# Matching a target band gap within crystals that contain gallium

The question is which of 10 crystals that contain gallium has a band gap of 3.60 eV, within 0.09 eV. The band gap is calculated with SCAN in GPAW 26.7.0, one candidate at a time. All structures were first relaxed with HSE06, and the properties were then calculated on those geometries. The following table lists the candidates with the mean atomic mass of each, taken as known.

| candidate | structure | mean atomic mass (u) |
|---|---|---|
| AlGaAg2O4 | P-3m1 | 47 |
| AlGaTeS2 | P4_3 | 58 |
| AlGaAg2O4 | P-6m2 | 47 |
| AlGaCu2Te4 | I-4 | 92 |
| GaBN2 | P-4m2 | 27 |
| Ga2Ru | Fddd | 80 |
| GaInS2 | R3m | 62 |
| AlGaCu2Te4 | Pc | 92 |
| GaCuTe2 | I-42d | 97 |
| AlGaCu2S4 | I-4 | 44 |

Within crystals that contain gallium, previous results suggest that a higher mean atomic mass usually comes with a smaller band gap, so the mean atomic mass serves as a guide. The search opens with AlGaCu2Te4 (Pc), for which the result is 0.73 eV. The value is too low, which points to a lower mean atomic mass. The next choice, GaBN2 at 27 u, yields 3.66 eV. With this the result falls inside the tolerance, which identifies the crystal that was looked for.